The task is to find the pressure at which KZnF3 (cubic perovskite) has a mean nearest-neighbour distance of 2.11 Å, to within 0.01 Å. The calculations use PET-MAD-S 1.6 in UPET 0.3.1. The choice of settings is limited to 0, 3, 6 and 12 GPa.

At 0 GPa, the first calculation yields 2.19 Å.

So far the result is too high. We know that pressure usually brings the atoms closer together. This points to 3 GPa as the next setting, which gives 2.16 Å.

A straight line through the last two runs reaches the target at about 8.0 GPa. The nearest available setting is 6 GPa, which gives 2.14 Å.

A straight line through the last two points hits the target at about 10.5 GPa. At 12 GPa, the closest available, we obtain 2.11 Å.

This falls within the tolerance. The search is complete after four runs.

Below, the runs described above are listed in the order they were made.

\begin{tabular}{lr}
\hline
pressure (GPa) & mean nearest-neighbour distance (Å) \\
\hline
0 & 2.19 \\
3 & 2.16 \\
6 & 2.14 \\
12 & 2.11 \\
\hline
\end{tabular}